The target is a uniaxial stress of 2.1 GPa for FeCo2 (C2/m), with a tolerance of 0.2 GPa. The setting to be varied is the strain along [001] under uniaxial stress. All runs use SevenNet-0 in SevenNet 0.13.0. Calculations are available only at the following settings: -1.5, -0.75, +0.75 and +1.5 %.

The first setting is +0.75 %. It gives 1.2 GPa. The current value is too low. We recall that more stretching needs more tensile stress. This points to +1.5 % as the next setting, and the calculation gives 2.2 GPa. The result is close enough to 2.1 GPa. The search is complete after two runs. If we interpolate between the runs, exactly 2.1 GPa corresponds to about +1.425 %.